# Candidates among crystals that contain magnesium for a required effective hole mass

Among 11 crystals that contain magnesium, a crystal with an effective hole mass of 0.53 mₑ (tolerance 0.04 mₑ) is sought. Candidates are calculated one after the other with r2SCAN using VASP.

For each candidate, the band gap from earlier calculations is given in the table below.

```
candidate     structure  band gap (eV)
CaMg2Se3          P-3m1          2.882
Mg2GaAgSe2S2     Pmn2_1          2.384
MgZnCd2S4           R3m          2.075
Ca2MgSe3          P-3m1          2.677
MgCdS2           P4/mmm          0.712
Mg4Zn3O7           C2/m          2.939
MgHgTe2            P3m1          0.608
K4MgAsP             R3m          0.812
MgCdHgS3           P3m1          1.138
Mg3Zn3Ga4N8          C2          1.495
MgHgS2              R3m          1.129
```

Earlier results for crystals that contain magnesium show that a larger band gap mostly goes with a larger effective hole mass. This is used to guide the choice of candidates.

For MgHgS2, the first candidate, an effective hole mass of 0.35 mₑ is calculated. The value falls short of the target. Next, Mg3Zn3Ga4N8 is chosen for its larger band gap (1.495 eV), and 0.50 mₑ is obtained. The crystal looked for is thus identified, its result matching the target of 0.53 mₑ.